At which pressure does the lattice parameter a of HfTaGeO6 (Imm2) reach 3.50 Å, within 0.01 Å? We answer this with calculations using r2SCAN in VASP 6.6.1. Runs are available at 0, 5, 10 and 15 GPa and at no other settings.

Starting at 0 GPa, the calculation returns 3.52 Å. It helps to recall that pressure usually shortens the lattice parameters. With the value too high, this points us toward 5 GPa, which gives 3.50 Å. We are now close enough to the target of 3.50 Å, and the search is complete after two runs.